This section looks for the strain along [110] under uniaxial stress at which the mean nearest-neighbour distance of Pt (fcc) is 2.7520 Å, within 0.0010 Å. All runs use MEAM in LAMMPS 22 Jul 2025. The accessible settings are limited to 0, +1.5, +3 and +4.5 %, and no intermediate values can be run.

The first run, at 0 %, gives 2.7700 Å. With the first run at the end of the available range and its result too high, all remaining candidates lie on one side. +1.5 % is tried next and gives 2.7607 Å.

Using a straight line through the last two runs, the estimate is about +2.9 %. The nearest setting, +3 %, yields 2.7523 Å. Here the result falls within the tolerance, which concludes the search.